### Density of states near the Fermi level of Co2PdPt (Cmmm) as a function of strain along [001] under uniaxial stress

At which strain along [001] under uniaxial stress does the density of states near the Fermi level of Co2PdPt (Cmmm) come to 1.23 states/eV per atom, within 0.01 states/eV per atom? I used PBE calculations in VASP to find out. My runs can be set up at -2, -1, 0, +1 and +2 % and nowhere else.

The first run, at 0 %, gives 1.20 states/eV per atom. This is below the target. To learn which way to go, I made a second run at -2 % and obtained 1.14 states/eV per atom. The linear estimate from the last two runs is about +1.0 %. I used +1 %, the nearest setting available, and it gives 1.23 states/eV per atom. With this result the search is finished, after three runs in total.